Calculations with PBE+D3(BJ) in VASP were used to establish the biaxial strain in the (0001) plane at which SiPbP2 (P3m1) attained a mean nearest-neighbour distance of 2.3376 Å, with a tolerance of 0.0005 Å. The grid of settings comprised -1.5, -1, -0.5 and 0 % only.

Starting at 0 %, we obtained 2.3474 Å.

Because stretching a crystal usually moves its atoms apart, and the result up to that point was too high, -0.5 % was chosen next. It gave 2.3440 Å.

A linear estimate from the last two runs placed the target near -1.44 %, so the next run was made at -1.5 %, the closest available setting. It gave 2.3378 Å.

This agreed with the target of 2.3376 Å within the tolerance, and no more runs were needed after three runs.